Strain along [010] under uniaxial stress as a control on the transverse strain of Mg4Cd3O7 (Imm2)

The target is a transverse strain of −0.351 % for Mg4Cd3O7 (Imm2), within 0.030 %. We calculate with PET-OMat-S in UPET to locate the strain along [010] under uniaxial stress that gives it. Runs are available at -1, -0.5, +0.5 and +1 % and at no other setting.

The search begins at +0.5 %, which gives −0.171 %.

The value so far is too high. Since a crystal that is stretched in one direction usually shrinks across it, the search moves to +1 %, which gives −0.348 %. The result lies within the tolerance, which ends the search after two runs.